This search goes through 12 films that contain silicon, calculating one ionisation energy at a time with PBEsol in SIESTA, until one comes within 0.10 eV of 5.23 eV. For each candidate we already have the band gap from previous calculations:

| candidate | crystal structure | film | band gap (eV) |
|---|---|---|---|
| Lu2Si2O7(110) | C2/m | 10.6 Å | 4.1 |
| SiGe3(11-20) | P3m1 | 8.0 Å, H-capped | 1.5 |
| Y3Si2I(11-20) | P-3m1 | 4.1 Å | 0.4 |
| SrCaAl4Si4(11-20) | – | 8 Å, Sr at the surface | 0.3 |
| BaTlSiH(11-20) | P3m1 | 6.8 Å | 0.3 |
| Si5Ge(010) | Imm2 | 5.8 Å, H-capped | 1.4 |
| Mg2SiO4(010) | Pbam | 8.8 Å | 3.7 |
| SiSnC2(11-20) | R3m | 10.0 Å | 0.3 |
| ZrSiSeO3(110) | – | 9 Å, Se at the surface | 1.2 |
| ZnSiAsP(11-20) | – | 8 Å, As at the surface | 0.3 |
| SnSiO4(100) | Pmn2_1 | 5.9 Å | 1.3 |
| Si3SnC4(11-20) | P3m1 | 8.0 Å | 0.3 |

We can narrow the search with a trend seen in earlier results for films that contain silicon: those with a larger band gap mostly also have a higher ionisation energy.

A first calculation for SrCaAl4Si4(11-20) gives 3.30 eV. That is too low. Moving to a larger band gap, we take SiGe3(11-20), whose band gap is 1.5 eV. Its result is 4.65 eV. The value lies below the target. We therefore choose a crystal with a larger band gap, namely Mg2SiO4(010) (3.7 eV), which gives 5.80 eV. After three runs, the search ends without a match. From the results so far and the rule that guided the search, the crystal we are looking for should have a band gap between 1.5 eV and 3.7 eV. However, none of the untried candidates falls in that range. The closest result was that of Mg2SiO4(010), at 5.80 eV.